**Selection by lattice parameter a within crystals of space group I4_1/a**

The aim of this search is to find which of 8 crystals of space group I4_1/a has a lattice parameter a of 5.139 Å, within 0.020 Å. The lattice parameter a is calculated for one candidate at a time with r2SCAN+D3(BJ) in the unnamed code. The known values of mean atomic mass for the candidates are collected in the table below.

| candidate | mean atomic mass (u) |
|---|---|
| GeSnS4 | 53.3 |
| SiGeO4 | 27.5 |
| ScVO4 | 26.6 |
| BaWS4 | 74.9 |
| YVO4 | 34.0 |
| LuBiO4 | 74.7 |
| SiGeS4 | 38.2 |
| ZrSnO4 | 45.7 |

Within crystals of space group I4_1/a, earlier results suggest that the lattice parameter a is mostly larger where the mean atomic mass is higher. The candidates are chosen with this in mind.

The first candidate is SiGeS4, whose lattice parameter a comes out as 4.828 Å. Since the value falls short of the target, the next candidate was chosen with a higher mean atomic mass. This is ZrSnO4, at 45.7 u, and the result was 5.076 Å. A straight line through the last two results places the target at a mean atomic mass of about 47.6 u. Of the remaining candidates, GeSnS4 comes nearest, at 53.3 u, and it gave 5.116 Å. The last result is too low, so a crystal with a higher mean atomic mass was taken next: LuBiO4, with a mean atomic mass of 74.7 u. It gave 5.249 Å. The search is complete, and it has not produced a match. Taking the results to date and the guiding rule into account, the mean atomic mass of the wanted crystal should be between 53.3 u and 74.7 u. The untried candidates do not include any with a value in that interval. The closest result obtained was 5.116 Å, for GeSnS4.